One at a time, 13 crystals of space group P3m1 that contain germanium are calculated with GFN1-xTB in tblite 0.8.0 until one shows a minimum optical phonon frequency of 40.8 cm⁻¹, within 1.0 cm⁻¹. For each candidate, earlier calculations give the bulk modulus shown in the table.

```
candidate   bulk modulus (GPa)
Ge11Pb                      64
Si5Ge2SnC4                 126
Si3Ge3Sn2                   66
TiGe3C4                    158
Si6GePb                     65
TaSi3Ge3C                   91
Ge5Sn7                      57
Ge7Pb                       62
Si7Ge2Sn7                   54
Si2GeSn3                    68
Si5Ge3PbC3                 104
Si8Ge3Sn                    75
SiGeSn2                     65
```

Among crystals of space group P3m1 that contain germanium, a higher bulk modulus has mostly gone with a higher minimum optical phonon frequency in earlier results, and this guides the search.

First comes Si3Ge3Sn2, with a minimum optical phonon frequency of 29.1 cm⁻¹. Since the result is too low, the next candidate has a higher bulk modulus. This is TaSi3Ge3C, at 91 GPa, and it gives 42.2 cm⁻¹. With the result above the target, Si8Ge3Sn is chosen for its lower bulk modulus of 75 GPa. It gives 33.0 cm⁻¹. No crystal was found. According to the guiding rule and the values computed so far, the wanted structure should have a bulk modulus between 75 GPa and 91 GPa, but no untried candidate has a value in that range. The closest result was the 42.2 cm⁻¹ obtained for TaSi3Ge3C.